Which of 10 mercury-doped crystals has a change in volume per atom of −0.40 %, within 0.10 %? The change in volume per atom is calculated with LDA in the unnamed code, one candidate at a time. Earlier calculations give the distance to the site's neighbours of each candidate:

```
candidate   crystal structure                                                              defect  mean distance to neighbours (Å)
In                        fcc                                          Hg-doped, cell of 27 atoms                            3.245
GaAlAs2                    Cm                                          Hg-doped, cell of 24 atoms                            2.560
Sc2InN3                 P-3m1  Hg-doped, +3% biaxial strain in the (0001) plane, cell of 24 atoms                            2.398
InN                  wurtzite                                          Hg-doped, cell of 36 atoms                            2.242
In2Au            antifluorite                                          Hg-doped, cell of 24 atoms                            2.887
YScAl2O6                   R3                                          Hg-doped, cell of 40 atoms                            2.262
InGaZnO4                  R3m                                          Hg-doped, cell of 28 atoms                            2.117
Nb3In                   Pm-3n                                          Hg-doped, cell of 32 atoms                            2.914
Ga3InSb4                  R3m                                          Hg-doped, cell of 32 atoms                            2.713
ScAlGaInO6                 R3                                          Hg-doped, cell of 40 atoms                            2.214
```

Guiding the choice is a trend from earlier results for mercury-doped crystals: those with a larger distance to the site's neighbours mostly have a smaller change in volume per atom.

The first candidate is Hg-doped Sc2InN3, and its change in volume per atom comes out as 0.11 %. Since the result exceeds the target, Hg-doped GaAlAs2 follows, with a larger distance to the site's neighbours of 2.560 Å, and yields 1.60 %. The result for Hg-doped GaAlAs2 moved away from the target, against the rule of thumb, so distance to the site's neighbours is not all that counts. The search goes on. Since the result exceeds the target, Hg-doped In follows, with a larger distance to the site's neighbours of 3.245 Å, and yields −0.38 %. This crystal is the one sought, matching −0.40 %. The search ends after three runs.